# Which shear strain between [11-20] and [0001] gives ScB2 (P6/mmm) the mean nearest-neighbour distance we want

So for ScB2 (P6/mmm), we're looking for the shear strain between [11-20] and [0001] where the mean nearest-neighbour distance comes out at 2.029 Å, within 0.001 Å. The runs are PBEsol, done in the unnamed code. The choices are 0, +1.5, +3 and +4.5 %. Those are the only settings we can run.

Start with 0 %. It comes out at 2.039 Å. Too high at the extreme setting. So we can drop that end and look only the other way. +3 % is next. The result is 2.029 Å. That is within the tolerance. We stop here.